A search over crystals of four elements for a set elastic constant C13

This example searches among 17 crystals of four elements. The goal is an elastic constant C13 of 118 GPa, within 4 GPa. Each run calculates one candidate with MACE-MPA-0 in MACE 0.3.16. Start with what is known. Earlier calculations give the following mean nearest-neighbour distances for the candidates.

```
candidate	mean nearest-neighbour distance (Å)
AlRuBi2O6 (R-3)	2.044
SrZnAl2As (P3m1)	2.652
GaCuTeSe (P4/mmm)	2.723
Si4Ge2PbC3 (P3m1)	2.146
Ta4CoRuMo2 (R-3m)	2.737
Mg4TeSe2S (P3m1)	2.593
Al3Ga4As6P (I-4m2)	2.459
V7GeSnC7 (P3m1)	2.003
YPbPS (P4/mmm)	2.875
CaMgTi2P4 (P4/mmm)	2.614
V2Ni6Si3Ge (P3m1)	2.399
Ba2Sn3PbO9 (P4/mmm)	2.248
ScPb2AsO6 (P4/mmm)	2.102
YTaNi2Sn2 (R3m)	2.558
MgInAu2Sn (P-6m2)	2.813
AlIn2TlSb4 (P-4m2)	2.808
Al2GaInO6 (P-3m1)	1.931
```

To choose, we look at earlier results for crystals of four elements. There, a lower elastic constant C13 mostly goes with a larger mean nearest-neighbour distance. First we calculate YTaNi2Sn2. This gives 79 GPa. We are too low. A crystal with a smaller mean nearest-neighbour distance should help. V2Ni6Si3Ge has 2.399 Å and gives 118 GPa. So this is the crystal we wanted. The search took two runs.